The share of Li replaced by Na that brings LiH (rock salt) to a chosen mean nearest-neighbour distance

This search looks for the share of Li replaced by Na that gives LiH (rock salt) a mean nearest-neighbour distance of 2.1329 Å, within 0.0200 Å. Each run is a calculation with MS2 in GPAW. The calculations could be run only at 0, 25, 50, 75 and 100 %.

The search begins at 100 %, which gives 2.3840 Å. Starting at one end of the range gave a value above the target. The search can now only go in one direction. It continues with 50 %. The result there is 2.2179 Å. The last two runs define a straight line. It hits the target at roughly 24 %. At 25 %, the nearest setting, the value is 2.1208 Å. That counts as a match for 2.1329 Å. The search stops after three runs.